The aim is to find the biaxial strain in the (100) plane at which the volume per atom of Co2NiRuSi8 (C2/m) reaches 12.875 Å³, within 0.030 Å³. Calculations with PBEsol in VASP 6.6.1 are used to answer this. Runs can be carried out at -2, -1, 0, +1 and +2 %, and at no other settings.

The first run, at 0 %, gives 13.147 Å³. As the result is too high and stretching a crystal usually gives it more volume, the search moves to −1 %. That run gives 13.011 Å³. A linear estimate based on the last two results gives about −2.0 %. At −2 %, the nearest available setting, the value is 12.891 Å³. Since the target of 12.875 Å³ is met within the tolerance, the search stops here.